In this example we wanted to know at which pressure the lattice parameter c of Ni3PdSiGe (Pmma) reached 8.217 Å, within 0.006 Å. We answered this with PET-OMat-S calculations in UPET. We could only run calculations at 0, 1.5, 3, 4.5 and 6 GPa, so we limited the search to these settings.

The first run, at 1.5 GPa, gave 8.182 Å.

We were too low at this stage. Since pressure usually shortens the lattice parameters, we moved to 0 GPa, on the side that should correct this. That run gave 8.216 Å.

This met the target of 8.217 Å within the tolerance, so we stopped.